In this exercise, the share of Si replaced by C is varied until the density of Si (P4_32_12) equals 3.03 g/cm³ within 0.05 g/cm³. The values are calculated with r2SCAN using VASP. Runs may be carried out at 0, 33.3, 58.3, 75 and 100 %, and at no other settings.

The first run, at 58.3 %, gives 3.35 g/cm³. Because the value is too high and its dependence on the setting is not yet known, a second run follows at 100 %. It gives 3.55 g/cm³.

The last step went in the wrong direction, so the next run is made on the other side, at 33.3 %. It gives 3.06 g/cm³. This agrees with the target within the tolerance, and the search concludes.